# Determination of the thickness of a film with (11-20) faces at which GaAlP2 (P3m1) attains a specified ionisation energy

The aim is an ionisation energy of 5.63 eV (tolerance 0.01 eV) for GaAlP2 (P3m1), to be reached by adjusting the thickness of a film with (11-20) faces. All runs are carried out with ABINIT 10.8.3 at the PBE level. The available settings are restricted to 3.9, 5.8, 7.8 and 9.7 Å.

The first run, at 5.8 Å, gives 5.73 eV. This is too high. Since one run does not show which direction to take, a second run is made at 7.8 Å, giving 5.71 eV. The result moved toward the target without reaching it. Continuing to 9.7 Å gives 5.63 eV. The result agrees with the target, 5.63 eV, to within the tolerance. The search is therefore stopped.